For Si3Sn (P-4m2), the goal is a lattice parameter a of 3.6058 Å within 0.0300 Å, and LDA calculations in the unnamed plane-wave code are used to find the share of Sn replaced by C that achieves it. Because the runs could be performed only at 0, 25, 50, 75 and 100 %, the search for the wanted value is restricted to these settings.

The first run, at 0 %, gives 3.9976 Å. With the first run at a limit of the range and its value too high, the search could move in one direction only. It turned next to 50 %, and the result was 3.7477 Å. The straight line through the two latest points crosses the target at about 78 %, and the nearest available setting, 75 %, yields 3.6120 Å. The result falls within the tolerance, which ends the search after three runs.